Question: at which share of Ge replaced by C does SiGe4Sn3 (P-43m) reach a lattice parameter a of 5.7274 Å, to within 0.0600 Å? The answer comes from PBE calculations run in the unnamed code. Runs exist for 0, 25, 75 and 100 % and for no other settings.

At 0 %, the first result is 6.0562 Å. An extreme setting was tried first. The value there is too high. Only one direction is left open. Setting 25 % is run next. It yields 5.7626 Å. This hits the target. The setting is 25 %, with a value of 5.7626 Å, found in two runs.